I look among 10 crystals of three elements for one with a band gap of 3.558 eV within 0.200 eV, calculating each candidate in turn with DD-RSH-CAM in VASP. Before these calculations, the structures were relaxed with HSE06.

Below, the candidates are listed with their known mean atomic mass.

| candidate | mean atomic mass (u) |
|---|---|
| CaMg2Se3 (P-3m1) | 54.3 |
| SnPb3O4 (I4mm) | 100.5 |
| Ca2PbO4 (I4/mmm) | 50.2 |
| Li6NCl3 (P-3m1) | 16.2 |
| LaAuSe2 (Pnnm) | 123.5 |
| SrTiO3 (R-3c) | 36.7 |
| SrZrO3 (R-3c) | 45.4 |
| Si3SnO8 (P3) | 27.6 |
| BaPb3O4 (I4mm) | 102.9 |
| Li6I3N (P-3m1) | 43.6 |

For crystals of three elements, a higher mean atomic mass has mostly gone with a smaller band gap in earlier results, and this guided my choice. SrZrO3 comes first, and its band gap is 6.435 eV. Too high, so next comes SnPb3O4 with a higher mean atomic mass of 100.5 u, giving 2.334 eV. Since the value is below the target, I choose CaMg2Se3, whose mean atomic mass is lower at 54.3 u. Its result is 3.494 eV. After three runs, CaMg2Se3 reaches the target with 3.494 eV.